The task is set for InSb (zinc blende). At which strain along [110] under uniaxial stress does its density come to 5.736 g/cm³, within 0.004 g/cm³? Calculations with LDA in CP2K are used to answer this. Only the settings 0, +1.2, +2.4 and +3.6 % are available for runs.

First, 0 % is tried. It gives 5.817 g/cm³.

+1.2 % is chosen next. The reason is that the current value is too high and stretching a crystal usually lowers its density. The run at +1.2 % gives 5.790 g/cm³.

From a linear estimate, the target is expected near +3.6 %. So +3.6 % is used, as the closest setting. The result is 5.734 g/cm³.

The tolerance is met, so no further runs are needed.